Using MACE 0.3.16 and MACE-MPA-0, we look for the strain along [001] under uniaxial stress at which the calculated volume per atom of CaCdAsI (Pmm2) equals 38.63 Å³, allowing a deviation of 0.02 Å³. Keep in mind that runs are available only at 0, +1, +2 and +3 %, so the answer has to be one of these values.

The first calculation, at 0 %, yields 38.44 Å³.

Since the value is too low and stretching a crystal usually gives it more volume, there is no need to test settings on the other side. The next run, at +1 %, produces 38.56 Å³.

A straight line through the last two runs reaches the target at about +1.6 %. The nearest available setting is +2 %, and it gives 38.67 Å³.

At this point the search stops without success: the settings +1 % and +2 % are adjacent, their results bracket the target of 38.63 Å³, and both lie outside the tolerance. The nearest result belongs to +2 % and is 38.67 Å³. A straight line through the two points crosses the target near +1.6 %.